The question here is at which biaxial strain in the (11-20) plane the strain normal to the plane of Ge4SnTe4S (R3m) reaches -0.71 %, within 0.07 %. Calculations with rev-vdW-DF2 in VASP are used to answer it. Calculations are available only at the following settings: -1.5, -0.75, +0.75 and +1.5 %.

We begin at +0.75 % and obtain -0.38 %. With the result too high, we can rely on a simple physical fact: a crystal that is stretched in a plane usually gets thinner across it. The setting that this suggests next is +1.5 %, and it gives -0.72 %. With that, the target is met within the tolerance, and the search ends. If exactly -0.71 % is wanted, interpolation between the runs suggests about +1.478 %.